# Selecting a crystal by transverse speed of sound from crystals that contain iron

We search 11 crystals that contain iron for a transverse speed of sound of 3.03 km/s, within 0.05 km/s, running MACE-MPA-0 in MACE on a single candidate at each step.

From earlier calculations, the mean nearest-neighbour distance of every candidate is already known:

```
candidate    structure  mean nearest-neighbour distance (Å)
MnFe3Ni5Pt3       Pmmm                                2.536
FeMo         CsCl type                                2.593
InFeH2O4            Pm                                1.429
FeCoRuSi         F-43m                                2.510
Fe2CoCu           Cmmm                                2.525
MnFePd5Pt         Pmmm                                2.750
FeCu7            Fm-3m                                2.578
MnFeCo2           Imm2                                2.452
Mn3FeGe4            R3                                2.398
FeCo2Mo3B3        Amm2                                2.222
Sc3InFe2S8        R-3m                                2.412
```

For crystals that contain iron, earlier results indicate that the mean nearest-neighbour distance and the transverse speed of sound mostly move in opposite directions. The search therefore picks candidates by their mean nearest-neighbour distance. The search begins with InFeH2O4. Its transverse speed of sound comes out at 3.61 km/s. This is too high, so the next candidate has a larger mean nearest-neighbour distance: FeCo2Mo3B3, at 2.222 Å. It gives 3.74 km/s. Contrary to the rule of thumb, FeCo2Mo3B3 lands further from the target, which shows that the mean nearest-neighbour distance is not the only factor. We continue. Since the value is too high, the next choice is FeMo, with a larger mean nearest-neighbour distance of 2.593 Å. The calculation returns 1.94 km/s. A straight line through the last two results puts the target at a mean nearest-neighbour distance of about 2.368 Å. Of the remaining candidates, Mn3FeGe4 comes nearest (2.398 Å) and gives 3.00 km/s. The search therefore ends with this crystal as the one sought.